**Screening point defects in crystals that contain antimony by defect formation energy**

The search covers 11 point defects in crystals that contain antimony and looks for a defect formation energy of 0.696 eV ± 0.100 eV. Each candidate gets its own SevenNet-l3i5 calculation in SevenNet 0.13.0.

Earlier calculations give the maximum shift of a host atom of each candidate:

| candidate | crystal structure | defect | max. shift of a host atom (Å) |
|---|---|---|---|
| Al3In2Sb4As | R3m | Sb-on-Al antisite (site 2 of 3), cell of 30 atoms | 0.584 |
| PbSbBrO2 | I4mm | Pb-on-Sb antisite, cell of 25 atoms | 0.267 |
| MgSnSb2 | R3m | Mg vacancy, cell of 27 atoms | 0.442 |
| In4Sb3As | P-4m2 | In-on-Sb antisite (site 1 of 2), cell of 32 atoms | 0.024 |
| Mg3Sb2P4 | P-43m | Sb vacancy (site 2 of 2), cell of 35 atoms | 0.134 |
| Al3In3Sb4P2 | P3m1 | P vacancy (next to 4 Al), cell of 35 atoms | 1.045 |
| Al3GaSb4 | P-43m | Sb-on-Al antisite, cell of 32 atoms | 0.197 |
| AlGaSbP | R3m | P vacancy, cell of 27 atoms | 1.640 |
| Al3Ga2Sb2As3 | Cm | Al-on-Ga antisite (next to 3 As and 1 Sb), cell of 30 atoms | 0.005 |
| Sb | R-3m | Sb vacancy, cell of 31 atoms | 0.099 |
| In5SbAs4 | R3m | In-on-As antisite (site 1 of 4), cell of 30 atoms | 0.136 |

For point defects in crystals that contain antimony, earlier results link a larger maximum shift of a host atom to a higher defect formation energy in most cases. The search uses this to pick candidates.

The search begins with the P vacancy in AlGaSbP, whose defect formation energy is 2.094 eV. The value is too high. Next comes the P vacancy in Al3In3Sb4P2, with a smaller maximum shift of a host atom of 1.045 Å, and it gives 2.799 eV. For the P vacancy in Al3In3Sb4P2, the value moves the wrong way. The maximum shift of a host atom alone does not settle the outcome. Since the value is too high, we choose the In-on-Sb antisite in In4Sb3As, whose maximum shift of a host atom is smaller at 0.024 Å. Its result is 0.706 eV. This is the crystal sought. The search takes three runs in all.